## Zn5CdS6 (P3m1): biaxial strain in the (0001) plane required for a target volume per atom

The biaxial strain in the (0001) plane is sought at which Zn5CdS6 (P3m1) has a volume per atom of 21.1 Å³, within 0.1 Å³, using calculations with PET-OMat-S in UPET. No settings other than 0, +1, +2 and +3 % were accessible to the calculations.

The first run, at +3 %, gives 22.0 Å³. The value so far is too high. Since stretching a crystal usually gives it more volume, the next setting is +2 %, which gives 21.7 Å³. A straight line through the last two runs reaches the target at about 0.0 %. The nearest available setting, 0 %, gives 21.1 Å³. This lies within the tolerance, and the search ends after three runs.